## Finding the pressure that gives BeO (wurtzite) a wanted heat capacity at 300 K

This entry determines, by PET-OMAD-S calculations in UPET, the pressure at which BeO (wurtzite) attains a heat capacity at 300 K of 12.78 J/(K·mol of atoms) within 0.04 J/(K·mol of atoms). Only the settings 0, 3, 6 and 12 GPa are open to calculation.

At 0 GPa the result is 13.25 J/(K·mol of atoms). I began at an extreme setting, and the value came out too high. That leaves the settings on a single side, and of these I take 3 GPa next. The result is 13.01 J/(K·mol of atoms). On a straight line through the last two runs the target lies at about 5.9 GPa, so I go to 6 GPa, the nearest setting on offer. It gives 12.78 J/(K·mol of atoms). This meets the target of 12.78 J/(K·mol of atoms) within the tolerance, so no further run is needed.